For Ge (P6_3/mmc), I need the strain along [11-20] under uniaxial stress that brings the volume per atom to 24.43 Å³, within 0.02 Å³. The runs use PBE in CP2K. My choice is limited to 0, +0.8, +1.6 and +2.4 %.

At 0 % the result is 24.17 Å³. I need to correct a value that is too low. Given that stretching a crystal usually gives it more volume, the setting to try is +1.6 %. It yields 24.42 Å³. This result is within the tolerance, so no further runs are needed.